# Tuning WS2 (single layer) to a target electron affinity by way of the biaxial strain in its plane

Goal: find the biaxial strain in its plane at which the electron affinity of WS2 (single layer) reaches 4.18 eV, within 0.03 eV. Calculations with HSE06 in VASP 6.6.1 answer this. The crystal structures had been relaxed with PBE before these calculations. The settings open to us are limited to -2, -1, 0, +1 and +2 %.

The first run, at +1 %, gives 4.00 eV. The value is below the target. A single run says nothing about direction, so 0 % is tried as well and gives 3.80 eV. Drawing a straight line through the last two results puts the target near +1.9 %. Next run at +2 %, the nearest available, gives 4.19 eV. Done. At +2 % the result is 4.19 eV, within range of 4.18 eV, after three runs.